The question is at which biaxial strain in the (001) plane the mean nearest-neighbour distance of Cs2TlBiBr6 (Fm-3m) comes to 3.1946 Å, within 0.0010 Å. The runs use PET-OMat-S in UPET. Runs are possible only at -0.75, 0, +0.75 and +1.5 %.

At 0 %, the first run gives 3.1863 Å. The value is too low. We know that stretching a crystal usually moves its atoms apart. So we move to +1.5 %. The result is 3.1945 Å. The result is close enough to the target. No further run is needed.